## CuAgCl2 (P3m1): tuning the lattice parameter a through the pressure

Calculations with GFN1-xTB in tblite 0.8.0 are used to find a pressure for CuAgCl2 (P3m1). At that setting, the lattice parameter a should equal 3.704 Å within 0.040 Å. Runs are possible at 0, 2, 4 and 6 GPa, and at no other setting.

We begin at 0 GPa. The result is 3.992 Å.

The current value is too high. We recall that pressure usually shortens the lattice parameters. This points to 2 GPa as the next setting, and the calculation gives 3.914 Å.

A straight line through the last two runs reaches the target at about 7.4 GPa. The nearest available setting is 6 GPa. It gives 3.606 Å.

A linear estimate from the last two results points to about 4.7 GPa. We take the closest setting, 4 GPa, and obtain 3.821 Å.

No available setting meets the target. The results for 4 GPa and 6 GPa enclose 3.704 Å, yet both fall outside the tolerance. Of these, 6 GPa comes nearest, with 3.606 Å. Linear interpolation places the target at about 5.1 GPa.

The table gives every run from the steps above. Rows follow the order of calculation.

| pressure (GPa) | a (Å) |
|---|---|
| 0 | 3.992 |
| 2 | 3.914 |
| 6 | 3.606 |
| 4 | 3.821 |